Using PBE in VASP, the share of N replaced by C was adjusted from run to run to bring the lattice parameter c of TiNbN2 (Pmm2) to 5.083 Å, within 0.002 Å. The available settings are limited to 0, 6.25, 12.5 and 25 %.

Starting at 12.5 %, the value obtained is 5.102 Å. Too high so far. To establish the direction, a second point is taken at 25 %, which yields 5.124 Å.

The last two runs, joined by a straight line, point to about 1.7 %. Taking the nearest available setting, 0 %, gives 5.082 Å. This is within the tolerance of the target, so the search ends here.